Which of 14 crystals of space group P3m1 has a volume per atom of 26.552 Å³, within 0.500 Å³? We calculate the volume per atom one candidate at a time with PBE+D3(BJ) in VASP 6.6.1.

The table lists the mean atomic mass of each candidate, which is already known.

| candidate | mean atomic mass (u) |
|---|---|
| In2SeS | 85.2 |
| ZnIn2Ag2S5 | 67.1 |
| In2B4AsN5 | 34.8 |
| SrHg2SnO5 | 76.4 |
| Mg8Se3S5 | 37.0 |
| W2Sn2SeS7 | 75.7 |
| Ti2Pt2Se7S | 89.2 |
| In2Se3 | 93.3 |
| Nb2Mo2Se3S5 | 64.6 |
| Sn4TeSe3S4 | 80.6 |
| VWSeS3 | 68.3 |
| Hf3V2Se8S2 | 88.9 |
| Re2Mo2SeS7 | 72.3 |
| Zn3Te2Se | 88.4 |

The choice of candidates follows earlier results for crystals of space group P3m1, in which those with a higher mean atomic mass mostly show a larger volume per atom.

The first candidate is ZnIn2Ag2S5, and its volume per atom comes out as 24.318 Å³. Too low, so we pick W2Sn2SeS7, with a higher mean atomic mass of 75.7 u, and get 19.878 Å³. For W2Sn2SeS7, the value goes the wrong way, which shows that the mean atomic mass is not all that counts. We need a higher result, so we take In2Se3, with a higher mean atomic mass of 93.3 u. The calculation gives 29.624 Å³. Fitting a straight line to the last two results gives about 87.8 u for the mean atomic mass. The closest candidate left is Zn3Te2Se (88.4 u), which yields 26.330 Å³. The search therefore ends with this crystal as the one we are looking for.